**Which strain along [001] under uniaxial stress brings RbKNb2O6 (P4/mmm) to the wanted uniaxial stress**

I searched for the strain along [001] under uniaxial stress at which the uniaxial stress of RbKNb2O6 (P4/mmm) is −2.874 GPa, give or take 0.600 GPa, using SevenNet-l3i5 in SevenNet. For the setting itself, the options are limited to -1.6, -0.8, +0.8 and +1.6 %.

Starting at +0.8 %, the calculation gave 2.670 GPa.
With the current value too high, and given that more stretching needs more tensile stress, the sensible next step was −0.8 %. It produced −2.865 GPa.
This lands close enough to the target of −2.874 GPa, and the search ended after two runs.